At which share of K replaced by Ag does K (fcc) reach a density of 0.579 g/cm³, within 0.500 g/cm³? We answer this with PBEsol calculations in VASP. Runs can only be done at 0, 25, 50, 75 and 100 %.

Starting at 100 %, the calculation yields 10.750 g/cm³. Because the first run already sat at one end of the range and came out too high, the search can only move to one side. With 75 %, the result is 7.176 g/cm³. A straight line through the last two runs reaches the target at about 29 %. The nearest available setting is 25 %, which gives 2.099 g/cm³. Drawing a straight line through the last two points puts the target near 10 %. We run the closest available setting, 0 %, and get 0.915 g/cm³. The target of 0.579 g/cm³ is thus met within the tolerance after four runs.

Below is every run from this study, in chronological order.

```
share replaced (%)  density (g/cm³)
100                          10.750
75                            7.176
25                            2.099
0                             0.915
```